# Selection of a crystal from crystals that contain hydrogen by its effective hole mass

This section identifies a crystal among 10 crystals that contain hydrogen whose effective hole mass equals 1.43 mₑ within 0.06 mₑ. Each candidate is calculated in turn with PBEsol in VASP 6.6.1. We list the band gap of all candidates, taken from earlier calculations, in the table below.

| candidate | band gap (eV) |
|---|---|
| Li2HSCl (Imma) | 3.715 |
| BaSrHN (Cm) | 1.814 |
| Ba8P4H2O (I4/mmm) | 0.553 |
| SrAlSiH (P3m1) | 0.411 |
| LiH (rock salt) | 2.724 |
| Y2H2C (I-4m2) | 0.347 |
| Sr5As3H (P6_3/mcm) | 0.574 |
| KNaHCl (I-4m2) | 3.580 |
| CaH12Cl2O6 (P321) | 5.066 |
| KMgScH6 (P-6m2) | 0.846 |

The choice follows a trend from earlier results: among crystals that contain hydrogen, a larger band gap mostly comes with a larger effective hole mass.

Our first calculation, for Y2H2C, gives 0.41 mₑ. This is too low, so we turn to a crystal with a larger band gap: BaSrHN, with a band gap of 1.814 eV, gives 1.46 mₑ. With this result inside the tolerance, the search identifies this crystal and concludes after two runs.